Among 13 crystals that contain aluminium, a crystal with an effective electron mass of 0.33 mₑ, within 0.02 mₑ, is sought. Calculations with PBEsol in the unnamed code are carried out for one candidate after another.

Values of the band gap from earlier calculations are given below for all candidates.

| candidate | structure | band gap (eV) |
|---|---|---|
| RbKAl2Cl8 | Cmmm | 3.629 |
| AlGa3InBP6 | P1 | 1.082 |
| LuYAl2O6 | Pmma | 4.466 |
| LuScAl2O6 | P2_1/c | 3.078 |
| Sc2AlGaO6 | P-6m2 | 3.188 |
| Sc2AlGaN4 | Cm | 0.930 |
| AlGaIn2Cd2O8 | R3m | 0.847 |
| AlIn4As2P3 | R3m | 0.348 |
| AlGa5N6 | R3 | 2.233 |
| CaAl4As4Se | R3m | 1.114 |
| Al2CuAgS4 | I-4 | 1.628 |
| ScAl2GaO6 | I-42m | 2.216 |
| Al2Cu2SeS3 | C2 | 1.490 |

The choice was guided by earlier results for crystals that contain aluminium, in which the effective electron mass is mostly larger where the band gap is larger.

First, CaAl4As4Se is calculated, giving an effective electron mass of 0.12 mₑ. The last value lies below the target. Moving to a larger band gap, ScAl2GaO6 (2.216 eV) is calculated, and 0.68 mₑ is obtained. A straight line through the last two results puts the target at a band gap of about 1.527 eV. Of the remaining candidates, Al2Cu2SeS3 comes closest with 1.490 eV, and it gives 0.19 mₑ. The straight line through the two latest results indicates a band gap of about 1.697 eV. Among those left, Al2CuAgS4, at 1.628 eV, is nearest. It yields 0.20 mₑ. For the band gap, the data obtained so far and the rule guiding the search place the wanted crystal between 1.628 eV and 2.216 eV. No untried candidate is found in this range, and the search is therefore closed without a match. Across four runs, the result nearest to 0.33 mₑ was recorded for Al2CuAgS4, at 0.20 mₑ.